**A survey of crystals that contain lithium for a prescribed maximum zone-centre phonon frequency without LO shift**

The aim here is to identify, among 10 crystals that contain lithium, a crystal whose maximum zone-centre phonon frequency without LO shift equals 344 cm⁻¹ within 20 cm⁻¹. Candidates are calculated one after another with PET-MAD-S 1.6 in UPET 0.3.1. For each candidate, the mean nearest-neighbour distance has been determined in earlier calculations. These values are collected below.

| candidate | structure | mean nearest-neighbour distance (Å) |
|---|---|---|
| Li3AuB4C4 | P2/m | 1.83 |
| LiAl2AgSe4 | I-4 | 2.45 |
| Li3Cd | Fm-3m | 2.85 |
| Li6SiTe | Pmmm | 2.51 |
| Li2O | rutile | 1.89 |
| Ca4Li2ZnCd | R-3m | 3.26 |
| Li2WGeTe6 | R3 | 2.72 |
| CsLi2Cl3 | Cmcm | 2.53 |
| Li2MgGe2Sn | R3m | 2.67 |
| Li2ZrWO6 | R3 | 1.94 |

In earlier results for crystals that contain lithium, the mean nearest-neighbour distance and the maximum zone-centre phonon frequency without LO shift mostly move in opposite directions, those with a larger mean nearest-neighbour distance having a lower maximum zone-centre phonon frequency without LO shift. This serves as a guide to the choice. The first calculation, for Ca4Li2ZnCd, gives a maximum zone-centre phonon frequency without LO shift of 269 cm⁻¹. Since the value falls short of the target, the next candidate should have a smaller mean nearest-neighbour distance. The choice falls on Li3Cd (2.85 Å), which gives 348 cm⁻¹. With this value, the crystal meets the target of 344 cm⁻¹ and the search is complete after two runs.